For Sr4CaO5 (I4/m), we search for the share of Sr replaced by Ba at which the lattice parameter c equals 5.197 Å within 0.020 Å. All runs use PBEsol in the unnamed code. Runs are possible at 0, 25, 50, 75 and 100 %, and at no other setting.

At 25 %, the first calculation yields 5.153 Å. The value is too low. A single run cannot show the direction, so a second run at 0 % follows and gives 5.065 Å. The value drifts away from the target, so we switch to 50 %. The result is 5.230 Å. No available setting meets the tolerance. The neighbours 25 % and 50 % bracket the target 5.197 Å, and 50 % comes closest with 5.230 Å. Linear interpolation between them puts the target at about 39 %.

The table lists every run described above, in the order in which we make them.

| share replaced (%) | c (Å) |
|---|---|
| 25 | 5.153 |
| 0 | 5.065 |
| 50 | 5.230 |